**Search for a specified electron affinity in films that contain aluminium**

This section identifies which of 11 films that contain aluminium reaches an electron affinity of 3.74 eV to within 0.05 eV. Each candidate is calculated in turn with PBEsol in VASP. For each candidate, the band gap from earlier calculations is given below.

```
candidate         crystal structure    film  band gap (eV)
Al2GaP3(100)                  I-4m2   7.7 Å           1.23
AlGaO3(100)                    C2/m  11.8 Å           3.24
AlBN2(11-20)                   P3m1   4.3 Å           1.85
AlB2PN2(100)                   Imm2   5.3 Å           0.25
Al5As4P(100)                  I-4m2   8.0 Å           1.06
AlGa4P5(11-20)                  R3m   7.7 Å           1.15
ScAlGaN3(010)                  Imm2   8.7 Å           1.85
Al3Ga2Sb5(100)                 Imm2   8.7 Å           0.60
AlIn2Sb3(100)                 I-4m2   4.5 Å           1.05
Al2In2AsN3(010)                  Cm   5.3 Å           0.54
Al3In2Sb5(11-20)                R3m   4.5 Å           1.26
```

Earlier results for films that contain aluminium show that those with a larger band gap mostly have a smaller electron affinity. This guides the choice of candidates.

1. We start with Al5As4P(100), which gives 4.38 eV.
2. The value is too high. We therefore turn to AlBN2(11-20), whose band gap is larger at 1.85 eV, and obtain 3.14 eV.
3. Linear estimation from the last two results points to a band gap of about 1.47 eV. We take Al3In2Sb5(11-20), whose band gap of 1.26 eV is the closest available, and obtain 3.77 eV.

This crystal meets the target, and no further candidates are examined.